Tuning the biaxial strain in the (0001) plane to reach a chosen density for MoSeS (R3m)

We wanted to find the biaxial strain in the (0001) plane at which the density of MoSeS (R3m) came to 6.13 g/cm³, within 0.01 g/cm³, and answered this with rev-vdW-DF2 calculations in VASP. Runs could be carried out only at -1.5, -0.75, 0, +0.75 and +1.5 %, so the search was restricted to these settings.

The first run, at 0 %, gave 6.01 g/cm³. Given a value that was too low, and given that stretching a crystal usually lowers its density, the search moved to −0.75 %. The calculation returned 6.07 g/cm³. A straight line through the last two runs reached the target at about −1.50 %. The nearest available setting was −1.5 %, which gave 6.13 g/cm³. With the result inside the tolerance around the target of 6.13 g/cm³, the search finished after three runs.

All runs from this exercise are collected in the following table in the order in which they were made.

```
strain (%)  density (g/cm³)
0                      6.01
−0.75                  6.07
−1.5                   6.13
```